### Share of Te replaced by Se needed for the target Debye temperature of GeSn2Te4 (C2/m)

At which share of Te replaced by Se does the Debye temperature of GeSn2Te4 (C2/m) come to 194.17 K, within 2.00 K? We answer this with LDA calculations in CP2K 2026.2. Runs are possible only at 0, 25, 50, 75 and 100 %.

At 0 %, the first run gives 168.71 K.

Since the first run, at an extreme setting, came out too low, settings on only one side are left. Next: 25 %, giving 171.92 K.

Still short of the target after a step in the right direction. The next run, at 75 %, gives 194.38 K.

The result meets the target of 194.17 K within tolerance, and the search is complete.

Exactly 194.17 K would follow at about 74.5 %, interpolating between the runs.